## Which of the crystals of space group Cm has the wanted mean nearest-neighbour distance

Among 15 crystals of space group Cm, we look for one with a mean nearest-neighbour distance of 2.677 Å, to within 0.030 Å. Each candidate is calculated in turn with PET-MAD-S 1.6, using UPET 0.3.1.

For every candidate we already have the mean atomic mass, and the table gives it.

```json
[
  {"candidate": "Ga6As5P", "mean atomic mass (u)": 69},
  {"candidate": "AlGa5As3P3", "mean atomic mass (u)": 58},
  {"candidate": "Cd2SeS", "mean atomic mass (u)": 84},
  {"candidate": "Ge2SnC3", "mean atomic mass (u)": 50},
  {"candidate": "Cd6Te5Se", "mean atomic mass (u)": 116},
  {"candidate": "Cs4Sb3As3", "mean atomic mass (u)": 112},
  {"candidate": "Al3Ga2InSb6", "mean atomic mass (u)": 89},
  {"candidate": "Ge7Pb3", "mean atomic mass (u)": 113},
  {"candidate": "Zn3Hg3Te4Se2", "mean atomic mass (u)": 122},
  {"candidate": "AlIn3N4", "mean atomic mass (u)": 53},
  {"candidate": "Al5In2Sb4AsP2", "mean atomic mass (u)": 71},
  {"candidate": "TiWN", "mean atomic mass (u)": 82},
  {"candidate": "Si5GeSn2", "mean atomic mass (u)": 56},
  {"candidate": "Zr6HfCN6", "mean atomic mass (u)": 59},
  {"candidate": "SiSn7", "mean atomic mass (u)": 107}
]
```

Earlier results for crystals of space group Cm show that those with a higher mean atomic mass mostly have a larger mean nearest-neighbour distance, and this guides the choice.

1. First we calculate Cd6Te5Se and obtain 2.766 Å.
2. Since the value is too high, we pick a candidate with a lower mean atomic mass. That is SiSn7, at 107 u, which yields 2.734 Å.
3. From a linear estimate based on the last two results, the target lies at a mean atomic mass of about 91 u. The nearest remaining candidate, Al3Ga2InSb6 with 89 u, gives 2.675 Å.

This is the crystal we were looking for, and the search ends here.